For Si4GeSn (P3m1), we look for the strain along [1-100] under uniaxial stress at which the volume per atom equals 23.52 Å³ within a tolerance of 0.02 Å³. The answer is found by running PBE calculations in VASP at several settings. Calculations in this data set can be run only at -1.5, -0.75, 0, +0.75 and +1.5 %, and no intermediate settings are available.

The search begins at 0 %, where the result is 23.30 Å³. The value so far was too low, and since stretching a crystal usually gives it more volume, the search moved to +0.75 %, which gave 23.41 Å³. A straight line through the last two runs reaches the target at about +1.50 %. The nearest available setting is +1.5 %, and the run there gives 23.51 Å³. This meets the target of 23.52 Å³ within the tolerance, and the search stopped after three runs in total.